The question here is at which thickness of a film with (10-10) faces the surface energy of GaAs (wurtzite) reaches 0.676 J/m², within 0.001 J/m². It is answered with LDA calculations in GPAW. For this question the available runs cover 3.4, 6.9, 10.3 and 13.7 Å only.

Starting at 6.9 Å, the calculation gives 0.666 J/m². The value is too low so far, and with a single data point the direction is not yet known. The second run, at 3.4 Å, comes out at 0.592 J/m². The last step went the wrong way, so the next run is at 10.3 Å, on the other side, and gives 0.676 J/m². The result lies within the allowed deviation from the target, so the search ends after three runs.